In this exercise we ask at which biaxial strain in the (001) plane the in-plane stress of PdPtIr2Si4 (Pm) reaches 5.144 GPa, within 0.600 GPa. We answer it with PBEsol calculations in GPAW. The available settings are limited to -1.6, -0.8, +0.8 and +1.6 %.

As a starting point we take -1.6 %, which gives -6.040 GPa. The value so far is too low. Since more stretching needs more tensile stress, the next setting should be +0.8 %. It gives 2.744 GPa.

Drawing a straight line through the last two points, we expect the target near +1.46 %. We run the closest setting, +1.6 %, and get 5.295 GPa. That is close enough to the target of 5.144 GPa, and we can stop.